Tuning the minimum direct gap of WMoS4 (single layer) by strain along the line at right angles to a shortest lattice vector under uniaxial stress

At which strain along the line at right angles to a shortest lattice vector under uniaxial stress does the minimum direct gap of WMoS4 (single layer) come to 2.117 eV, within 0.010 eV? Calculations with HSEsol in VASP answer this. Before these calculations, all structures had been relaxed with PBE. Runs are available only at the following settings: 0, +1.5, +3 and +4.5 %.

Starting at 0 %, the calculation gives 2.280 eV. Since the first value, taken at one end of the available settings, was too high, the remaining candidates all lie on a single side. Next comes +3 %, and it gives 2.123 eV. The result lies within the tolerance, and the search is finished.